### Finding the biaxial strain in the (0001) plane that gives GaIn3N4 (P3m1) the wanted volume per atom

We look for the biaxial strain in the (0001) plane at which GaIn3N4 (P3m1) has a volume per atom of 15.122 Å³, within 0.020 Å³, and run PET-OMat-S calculations in UPET 0.3.1 to find it. Only 0, +0.5, +1 and +1.5 % are available as settings for the runs.

We start at 0 % and get 15.019 Å³. With the value too low, we turn to +1 %, because stretching a crystal usually gives it more volume. This run gives 15.224 Å³.

Fitting a straight line to the last two runs puts the target near +0.50 %. We take +0.5 %, the closest setting, which yields 15.122 Å³. That hits the target. The search ends at +0.5 % with 15.122 Å³, after three runs.